The pressure is sought at which SiO2 (P3_121) has a lattice parameter c of 5.20 Å, to within 0.01 Å. The lattice parameter c is calculated with LDA using VASP. Runs can be performed at 0, 3, 6, 9 and 12 GPa, and at no other setting.

The first run, at 0 GPa, gives 5.38 Å. It is known that pressure usually shortens the lattice parameters. As the value was too high, the search moved to 3 GPa, and the result was 5.29 Å. A linear estimate based on the last two runs points to about 6.0 GPa, and the nearest available setting, 6 GPa, yields 5.24 Å. A straight line through the last two runs reaches the target at about 8.4 GPa. The nearest available setting is 9 GPa, which gives 5.20 Å. The result agrees with the target of 5.20 Å within the tolerance, so no further runs were made.